**Picking a crystal by band gap among crystals that contain tin**

The goal is to find, among 10 crystals that contain tin, a crystal whose band gap is 4.168 eV to within 0.100 eV. The band gap was computed with r2SCAN in VASP 6.6.1, candidate by candidate.

Here is the mean nearest-neighbour distance for each candidate, taken from earlier calculations:

```
candidate            mean nearest-neighbour distance (Å)
SnPb4Se2S3 (I4mm)                                  2.892
Sn3PbS4 (R-3m)                                     2.909
K2SnI6 (Fm-3m)                                     3.146
Si3Ge4Sn (Amm2)                                    2.426
HfSn3O8 (I-42m)                                    2.016
Ni2Cu3Pd4Sn3 (P3m1)                                2.584
Hf3SnO8 (P-4m2)                                    2.039
In5Ag2Sn (P4mm)                                    3.071
Al2SnPbO6 (I-42m)                                  1.996
Si2SnO6 (C2/c)                                     1.659
```

Looking at earlier results for crystals that contain tin, those with a larger mean nearest-neighbour distance tend to have a smaller band gap. I used that to pick candidates. Starting with Al2SnPbO6, the calculated band gap is 0.783 eV. The value falls short, so the search moves to a smaller mean nearest-neighbour distance. Si2SnO6, with 1.659 Å, comes out at 4.100 eV. It's within the tolerance, so this is the one. Total: two runs.